Calculations with PBE in VASP were used to determine at which biaxial strain in its plane the effective hole mass of Ge3SnSe4 (single layer) comes to 0.25 mₑ, within 0.01 mₑ. Runs are available at -1.6, -0.8, 0, +0.8 and +1.6 % and at no other settings, which means the setting in question can only be one of these.

The initial run is made at 0 % and gives 0.21 mₑ.

The result falls short of the target, and a second point is needed to tell which way to move. At +1.6 %, the value is 0.29 mₑ.

From a straight line through the last two runs, the target should be reached at about +0.80 %. The next run is therefore made at +0.8 %, the nearest setting available, and gives 0.25 mₑ.

The result is within the tolerance of the target, which concludes the search.

The table below lists every run described above, in the order in which it was carried out.

```
strain (%)	hole mass (mₑ)
0	0.21
1.6	0.29
0.8	0.25
```